A value of the biaxial strain in the (0001) plane is sought for which Y2ScAlO6 (P-6m2) has a volume per atom of 12.924 Å³, within 0.009 Å³. The volume per atom is calculated with MACE-MPA-0 using MACE. Only the settings -0.5, 0, +0.5 and +1 % can be used for runs.

The initial run is carried out at +0.5 % and gives 13.043 Å³. A value that is too high has been obtained up to this point. Given that stretching a crystal usually gives it more volume, the next run is made at 0 %. The result is 12.981 Å³. The last two runs, joined by a straight line, put the target at roughly −0.46 %. The run is made at −0.5 %, the nearest available setting, and gives 12.918 Å³. The result agrees with the target, 12.924 Å³, to within the tolerance. The search is therefore stopped.